The aim of this part of the work was to locate the pressure for which the mean nearest-neighbour distance of CoSn (P6/mmm) equals 2.50 Å within a tolerance of 0.01 Å. The calculations were carried out with PET-MAD-S 1.6 in UPET. Since runs are possible only at 0, 5, 10 and 20 GPa, the answer is restricted to these values.

At 0 GPa, the initial run gives 2.59 Å. It is known that pressure usually brings the atoms closer together. As the current result was too high, this pointed to 10 GPa as the next setting, and the run there gave 2.53 Å. The direction of the last step was correct, but its size was insufficient. A run further along, at 20 GPa, gives 2.49 Å. This value lies within the tolerance, so the search was complete after three runs.